The question is which of 9 crystals that contain oxygen has a band gap of 2.24 eV, within 0.10 eV. The band gap is calculated with PBEsol in the unnamed code, one candidate at a time. Values of the shortest interatomic distance from earlier calculations are available for all candidates and are given in the table.

```json
[
  {"candidate": "AgNbO3 (cubic perovskite)", "shortest distance (Å)": 1.98},
  {"candidate": "In2O3 (corundum)", "shortest distance (Å)": 2.13},
  {"candidate": "LaCuSeO (P4/nmm)", "shortest distance (Å)": 2.36},
  {"candidate": "LaFeAsO (P4/nmm)", "shortest distance (Å)": 2.31},
  {"candidate": "In2Si2O7 (C2/m)", "shortest distance (Å)": 1.62},
  {"candidate": "ZrO2 (anatase)", "shortest distance (Å)": 2.06},
  {"candidate": "Ga2O3 (C2/m)", "shortest distance (Å)": 1.84},
  {"candidate": "HfO2 (rutile)", "shortest distance (Å)": 2.08},
  {"candidate": "HfSiO4 (I4_1/amd)", "shortest distance (Å)": 1.63}
]
```

Among crystals that contain oxygen, a larger shortest interatomic distance has in earlier results mostly gone with a smaller band gap, which served as a guide in choosing the next candidate.

The search begins with LaFeAsO, which gives 0.00 eV. As the value is below the target, AgNbO3 is chosen next for its smaller shortest interatomic distance of 1.98 Å, and it gives 1.40 eV. Drawing a straight line through the last two points suggests a shortest interatomic distance of roughly 1.78 Å, and Ga2O3, at 1.84 Å, is the closest candidate left. Its value is 2.22 eV. This crystal is therefore the one that was sought, and the search ended there.